This search concerns Sb2TeSe2 (R3m). We want the biaxial strain in the (0001) plane at which its density is 5.920 g/cm³, within 0.010 g/cm³. All runs use PET-MAD-S 1.6+D3(BJ) in UPET. Pick the setting from this list: -1.5, 0, +1.5 and +3 %. Other values cannot be run.

First we calculate at 0 %. This gives 6.082 g/cm³.
With +1.5 % we get 5.995 g/cm³. We chose this setting because the last value was too high and stretching a crystal usually lowers its density.
We draw a straight line through the last two results. It meets the target at about +2.8 %. We run at +3 %, the closest setting we have, and get 5.921 g/cm³.
We are close enough to 5.920 g/cm³ now, so we stop. In total we made three runs.